**Selecting from crystals of four elements by elastic constant C12**

We seek, among 10 crystals of four elements, one with an elastic constant C12 of 97.3 GPa (tolerance 4.0 GPa). Candidates are calculated one by one with PBE in the unnamed code.

Earlier calculations give the mean nearest-neighbour distance of each candidate, listed below.

| candidate | mean nearest-neighbour distance (Å) |
|---|---|
| ZnHgSiTe4 (I-4) | 2.6160 |
| TaAlPb2O6 (Fm-3m) | 2.1256 |
| ZnCdSeS (P3m1) | 2.4849 |
| Ba2TiTaO6 (P4/mmm) | 2.1835 |
| ScAlIn2O6 (P-6m2) | 2.0214 |
| ZrTiPb2O6 (I4mm) | 2.0329 |
| AlGaIn2N4 (P3m1) | 2.0121 |
| Sr2GaSbO6 (P4/mmm) | 2.1174 |
| ZnGaTlO4 (R3m) | 2.0235 |
| YGaIn2O6 (P-6m2) | 2.1033 |

For crystals of four elements, earlier results show the elastic constant C12 is mostly lower where the mean nearest-neighbour distance is larger. That points the way. The calculation for ZnHgSiTe4, taken first, gives 12.8 GPa. The result is too low, so a crystal with a smaller mean nearest-neighbour distance comes next: Ba2TiTaO6, with a mean nearest-neighbour distance of 2.1835 Å. It gives 95.8 GPa. We have found the crystal matching 97.3 GPa, after two runs.